Finding the biaxial strain in the (0001) plane that gives SnBi4Te7 (P-3m1) a chosen minimum direct gap

This section searches for the biaxial strain in the (0001) plane that brings the minimum direct gap of SnBi4Te7 (P-3m1) to 0.29 eV, to within 0.01 eV, using vdW-DF-C09 calculations in SIESTA. Structural relaxation had been done earlier, with rev-vdW-DF2. Only the settings 0, +1.2, +2.4 and +3.6 % are available for runs.

Starting at +3.6 %, the calculation gives 0.16 eV.

The search began at the edge of the available settings, where the result came out too low. This leaves one direction open, and the run with +2.4 % gives 0.22 eV.

A linear estimate from the last two results places the target near +1.0 %, so the next run is at +1.2 %, the closest setting. It gives 0.29 eV.

The target, 0.29 eV, is reached within the tolerance, so the search ends.